## Finding the biaxial strain in the (0001) plane at which Al3GaS6 (R3) reaches a chosen mean nearest-neighbour distance

The task is to find the biaxial strain in the (0001) plane at which Al3GaS6 (R3) has a mean nearest-neighbour distance of 2.3884 Å, allowing a deviation of 0.0020 Å. To do so, we perform calculations with PET-OMat-S in UPET 0.3.1. Only the settings -0.8, 0, +0.8 and +1.6 % are available for the calculations.

At 0 %, the calculated value is 2.4003 Å.

The value so far is too high. We know that stretching a crystal usually moves its atoms apart, so the next setting to try is -0.8 %. It gives 2.3890 Å. This completes the search: -0.8 % gives 2.3890 Å, which meets the target. It took two runs in all.